The task is to find the biaxial strain in the (001) plane at which ZrTi7N8 (C2/m) has a strain normal to the plane of −0.420 %, within 0.080 %, using GFN1-xTB calculations in tblite. Runs are possible at -1, -0.5, +0.5 and +1 %, and at no other settings.

To begin with, a calculation at +1 % yields −0.824 %. The result so far is too low, and physics points the way: a crystal that is stretched in a plane usually gets thinner across it. Moving accordingly to −0.5 % gives 0.415 %.

Going by a straight line through the last two runs, the target should be near +0.51 %. The nearest setting, +0.5 %, produces −0.418 %. That meets the target within the tolerance, so no further runs are needed.